The aim is to find the biaxial strain in the (001) plane at which Si7Ge5 (Cm) has a density of 3.636 g/cm³ to within 0.004 g/cm³. Each run is a Tersoff calculation in LAMMPS. No settings other than -1, -0.5, 0, +0.5 and +1 % can be run.

Starting from 0 % gives 3.678 g/cm³. The current value is too high. It is known that stretching a crystal usually lowers its density. Accordingly, +1 % comes next and yields 3.635 g/cm³. This meets the target within the tolerance, which ends the search.